Among 11 crystals of space group P4/mmm, I'm looking for one whose formation energy comes to -1.307 eV/atom, within 0.100 eV/atom. Method: PBE in CP2K, one candidate per run.

The candidates, with their mean atomic mass, which is known already:

```
candidate   mean atomic mass (u)
ZnSnSeS                     73.8
Al4Ni3Pt                    59.9
Sc3GaN4                     32.6
ZrVB2                       40.9
Ba2ZrNbO6                   55.5
Rb2Pb2H5Br                  67.0
Sr2TiMnO6                   37.4
MgHf2IN3                    78.6
Ta6PdPt                    173.4
Zn2PdPt                    108.1
MnFePd6                     93.7
```

Among crystals of space group P4/mmm, a higher mean atomic mass has mostly gone with a higher formation energy in earlier results, so the search uses that as a guide.

1. Candidate 1 is Ta6PdPt, with a formation energy of -0.200 eV/atom.
2. That's too high, so next is a crystal with a lower mean atomic mass: Zn2PdPt, at 108.1 u. It gives -0.527 eV/atom.
3. Too high. Going to a lower mean atomic mass, I picked MgHf2IN3 (78.6 u), which gives -1.310 eV/atom.

This crystal fits the target of -1.307 eV/atom. The search ends here.